Calculations with PBEsol in Quantum ESPRESSO determine the pressure at which the mean nearest-neighbour distance of WMoN2 (P3m1) comes to 2.1440 Å, within 0.0006 Å. The available settings are limited to 0, 2, 4 and 6 GPa.

The search starts at 0 GPa, which gives 2.1452 Å. It is known that pressure usually brings the atoms closer together. The value so far being too high, 4 GPa was chosen next and gave 2.1390 Å. The results at 0 GPa and 4 GPa bracket the target. At 2 GPa, between them, the value is 2.1421 Å. Settings 0 GPa and 2 GPa are neighbours, and the target of 2.1440 Å lies between their results. Neither result falls within the tolerance. The closest is 0 GPa, with 2.1452 Å. A linear interpolation between the two reaches the target at about 0.8 GPa.